The question was which of 12 crystals with the Heusler structure would give a lattice parameter a of 7.86 Å, with a tolerance of 0.08 Å. Candidates were calculated one after the other with PBE in VASP 6.6.1.

For all candidates, the mean atomic mass was available in advance, as listed in the following table.

| candidate | mean atomic mass (u) |
|---|---|
| ScInAg2 | 93.88 |
| LuYIn2 | 123.38 |
| NiCu2Sn | 76.12 |
| LiIn2Rh | 84.87 |
| LiMg2Ag | 40.86 |
| LiMg2Tl | 64.98 |
| MnNi2Ge | 61.24 |
| RbTl2Bi | 175.80 |
| LiGa2Ru | 61.86 |
| Li2MgHg | 59.69 |
| CrRu2Si | 70.56 |
| Eu2CdHg | 154.23 |

Previous results for crystals with the Heusler structure pointed to a larger lattice parameter a in those with a higher mean atomic mass, and this served as the guide for the search. The calculation for the first candidate, ScInAg2, gave 6.80 Å. The result was below the target, and we moved to a higher mean atomic mass with RbTl2Bi (175.80 u), which gave 8.31 Å. From the last two results, a linear estimate pointed to a mean atomic mass of about 151.39 u. Among the remaining candidates, Eu2CdHg was closest, with 154.23 u, and its result was 7.81 Å. This was the crystal in question, found after three runs.